The task is to find, among 10 crystals that contain iron, a crystal whose elastic constant C11 is 172.9 GPa within 4.0 GPa. The calculations use MACE-MPA-0 in MACE. They are done one candidate at a time. The following table lists the volume per atom of the candidates. All values come from earlier calculations.

\begin{tabular}{lrr}
\hline
candidate & structure & volume per atom (Å³) \\
\hline
LiFe6SiGe3 & R3m & 12.68 \\
Fe3Co2Pd & P-3m1 & 12.50 \\
Fe5Pd & P-3m1 & 12.63 \\
FeCo6Pt & P4/mmm & 11.77 \\
FeNi4Cu2Pt & P4mm & 12.02 \\
Fe3GeSn & R3m & 15.04 \\
Al3FePt4 & P3m1 & 14.75 \\
SrFePdGe2 & I-4m2 & 19.39 \\
MnGaFe & P6\_3/mmc & 12.77 \\
FeAuPd6 & P4/mmm & 15.41 \\
\hline
\end{tabular}

Earlier results for crystals that contain iron show a trend. Those with a larger volume per atom mostly have a lower elastic constant C11. We use this to guide the choice.

1. We start with FeNi4Cu2Pt. The result is 241.8 GPa.
2. Too high. The next choice is Fe3GeSn, whose volume per atom is larger, at 15.04 Å³. Its result is 172.2 GPa.

This crystal is the one sought. The search took two runs.